# Searching among crystals of space group P-4m2 that contain selenium for a given density

Which of 14 crystals of space group P-4m2 that contain selenium has a density of 3.6 g/cm³, give or take 0.1 g/cm³? To answer this, we calculate the density of one candidate after another, using PBEsol in GPAW.

We can use the mean atomic mass, which is already known for all candidates, and which the table below lists.

| candidate | mean atomic mass (u) |
|---|---|
| Cd2TeSe | 107.8 |
| MgZnSe2 | 61.9 |
| ZnBeSe2 | 58.1 |
| Zn2SeO | 56.4 |
| YNbSe4 | 82.9 |
| MgCdSe2 | 73.7 |
| Cd4Te3Se | 113.9 |
| Be2SeS | 32.3 |
| Li2VSe2 | 44.6 |
| Mg2SeS | 39.9 |
| CsKMgSe2 | 70.9 |
| CsKCdSe2 | 88.5 |
| MgHgSe2 | 95.7 |
| ZnCdTeSe | 96.1 |

We can guide the search with a trend seen in earlier results for crystals of space group P-4m2 that contain selenium: where the mean atomic mass is higher, the density is mostly higher as well.

We begin the search with MgHgSe2, obtaining a density of 5.8 g/cm³. Because the value is above the target, we look for a lower mean atomic mass and take Li2VSe2 (44.6 u). Its result is 3.6 g/cm³. This crystal is therefore the one we were looking for, and the search ends here.